Which strain along [0001] under uniaxial stress gives AlGa2InO6 (R3) a transverse strain of −0.7 %, to within 0.1 %? We find out by calculating with PBEsol in Quantum ESPRESSO. The settings we can actually compute are -3, -1.5, +1.5 and +3 %, and that is the full list.

Running first at −3 %, we get 0.7 %.

Right now we are too high. Here the physics helps: a crystal that is stretched in one direction usually shrinks across it. That points us to +1.5 %, which gives −0.3 %.

A straight line through the last two runs hits the target at about +3.3 %. The nearest setting we can use is +3 %, and it gives −0.6 %.

Close enough: the result sits within the tolerance, so the search ends here.